The question addressed was at which biaxial strain in the (001) plane the band gap of Na5AuSO2 (P4/mmm) attains 4.062 eV, within 0.006 eV. It was answered by PBE0@PBE calculations performed with GPAW 26.7.0. The crystal structures had been relaxed beforehand with PBE. For this search, computations are limited to the settings -2.4, -1.6, -0.8 and 0 %.

At −2.4 %, a value of 4.176 eV was obtained in the first run.

A value above the target was obtained in the first run, which used a setting at one end of the range. The search is therefore continued on the one remaining side, with −1.6 %. The result is 4.138 eV.

The last two results, joined by a straight line, place the target at about 0.00 %. At 0 %, the nearest setting available, 4.061 eV was obtained.

The tolerance is met, and the search is concluded with three runs in total.